**A prescribed strain normal to the plane for Ca2MgP2H4O10 (P-1) and the biaxial strain in the (001) plane required to reach it**

It is asked at which biaxial strain in the (001) plane the strain normal to the plane of Ca2MgP2H4O10 (P-1) reaches -1.26 %, within 0.10 %. The question is answered by calculations with MACE-MPA-0 in MACE. The settings open to calculation are restricted to -2, -1, +1 and +2 %.

A value of 0.68 % results from the first run, at -1 %. Because the current result is too high and a crystal that is stretched in a plane usually gets thinner across it, the search proceeds to +1 %. The value found there is -0.63 %. A straight line drawn through the last two points meets the target at about +2.0 %. The next run is carried out at the nearest available setting, +2 %, with the result -1.23 %. The deviation from the target of -1.26 % is within the tolerance, so the search stops here, after three runs in all.